Using the unnamed code with PBEsol, we determine the biaxial strain in the plane normal to [111] at which the pressure of BP (zinc blende) comes to 3.7 GPa, allowing a tolerance of 0.5 GPa. Runs are limited to -1.25, -0.83, +1.67 and +2.5 %, and no intermediate settings are available.

At +1.67 %, the starting point, the result is -4.7 GPa.

Physically, stretching a crystal lowers the pressure in it. As the value so far is too low, the next run was made with -0.83 %, which yields 2.6 GPa.

The last two results define a straight line that meets the target at about -1.21 %. At -1.25 %, the nearest setting available, the value is 4.0 GPa.

The result is within the tolerance of the target value, so no further runs are needed.